The task was to find the share of Mg replaced by Cd at which the shear modulus of MgO (rock salt) reached 61.1 GPa, within 3.0 GPa. This was determined with SevenNet-l3i5 calculations in SevenNet. The available runs covered 0, 25, 50, 75 and 100 %, and nothing in between or beyond.

A first calculation at 100 % returned 42.2 GPa.

Since the first run was already at the limit of the range and gave too low a value, the remaining settings all lay in one direction. 50 % was selected next. Result: 60.4 GPa.

This was within the tolerance, and the search ended after two runs.